### A target mean nearest-neighbour distance among crystals that contain lanthanum

Which of 15 crystals that contain lanthanum has a mean nearest-neighbour distance of 2.966 Å, within 0.050 Å? To find out, we calculate the mean nearest-neighbour distance with WC in Quantum ESPRESSO 7.5 for one candidate after another.

For all candidates the mean atomic mass is already known. It is listed here.

```
candidate         structure  mean atomic mass (u)
La2ScAlO6               R-3                 44.58
LaMg              CsCl type                 81.61
La2I3Br3                P-6                112.28
LaAg2                P6/mmm                118.22
La2Br3Cl3               P-6                 77.99
NaLaZr2O6            P4/mmm                 44.03
LaLuO3                 P3m1                 72.38
LaNi2B2C             I4/mmm                 48.32
LaPt5                P6/mmm                185.72
LaTe              rock salt                133.25
La3YO                 Pm-3m                104.33
La3InO                Pm-3m                109.51
La2AlInO6               R-3                 51.56
La3ScO                Pm-3m                 95.54
LaAlO3     cubic perovskite                 42.78
```

Among crystals that contain lanthanum, a higher mean atomic mass has mostly gone with a larger mean nearest-neighbour distance in earlier results. We use this to pick the next candidate. Starting with La3InO, we obtain 2.715 Å. Too low. Moving to a higher mean atomic mass, the search takes LaTe, at 133.25 u, which returns 3.198 Å. The last two results, joined by a straight line, suggest a mean atomic mass of about 121.85 u. Among those left, LaAg2 (118.22 u) is closest. The result is 2.941 Å. This crystal meets the target of 2.966 Å, and the search stops after three runs.